### Target minimum direct gap for Y2ScAlGaN5 (Cm): a search over strain along [100] under uniaxial stress

Question: what strain along [100] under uniaxial stress gives Y2ScAlGaN5 (Cm) a minimum direct gap of 3.072 eV, within 0.006 eV? The runs below use GLLB-SC as implemented in GPAW. The geometries come from an earlier relaxation with PBEsol. I can run calculations only at the following settings: -1.5, -0.75, 0, +0.75 and +1.5 %.

My first run is at 0 %. It gives 3.044 eV.

That is too low, and one run does not show which way to go, so I try +1.5 %. It gives 2.985 eV.

A straight line through the last two runs reaches the target at about -0.71 %. The nearest available setting is -0.75 %, which gives 3.072 eV.

This meets the target within the tolerance, which ends the search after three runs.